The aim here is to find the biaxial strain in the (10-10) plane at which Zr2Hf2N3 (R3m) attains a mean nearest-neighbour distance of 2.244 Å, to within 0.002 Å. The mean nearest-neighbour distance is computed with PBE in VASP. Calculations are available only at the following settings: -2.25, -1.5, -0.75 and 0 %.

The first run, at 0 %, gives 2.265 Å. The current value is too high, and the physics offers a clear guide here: stretching a crystal usually moves its atoms apart. Following this, the search turns to -0.75 %, where the value is 2.254 Å. From a linear estimate based on the last two runs, the target should lie near -1.43 %. A run at the nearest available setting, -1.5 %, gives 2.244 Å. This meets the target of 2.244 Å within the tolerance, which concludes the search after three runs.